To find which of 12 crystals that contain phosphorus has an elastic constant C13 of 28 GPa, within 2 GPa, we run PET-OMat-S calculations in UPET on one candidate at a time.

Here is the mean nearest-neighbour distance of each candidate, as found in earlier calculations.

| candidate | structure | mean nearest-neighbour distance (Å) |
|---|---|---|
| Cr2BiPO6 | R3 | 1.828 |
| VCrP2 | P-3m1 | 2.347 |
| MnCrP | P4/nmm | 2.307 |
| La2PN | P4/mmm | 2.865 |
| Al4PN3 | R3m | 1.959 |
| Li2HfCoP2 | P-4m2 | 2.527 |
| BaSrPt2P2 | P-3m1 | 2.721 |
| SrMg2AsP | P3m1 | 2.752 |
| CdSnP2 | P3m1 | 2.537 |
| Al6SbP5 | P3m1 | 2.407 |
| Ba2VPO6 | P4/mmm | 2.041 |
| CrP2O6 | P-31m | 1.774 |

For crystals that contain phosphorus, earlier results suggest that the elastic constant C13 is mostly lower when the mean nearest-neighbour distance is larger. We let this guide the search.

First comes Cr2BiPO6: 42 GPa. Since the value is too high, the next candidate has a larger mean nearest-neighbour distance: Al4PN3 with 1.959 Å, giving 82 GPa. This is a step in the wrong direction: Al4PN3 breaks the rule of thumb. More than mean nearest-neighbour distance matters here, and we keep looking. Since the value is too high, the next candidate has a larger mean nearest-neighbour distance: CdSnP2 with 2.537 Å, giving 26 GPa. This is the crystal we were looking for.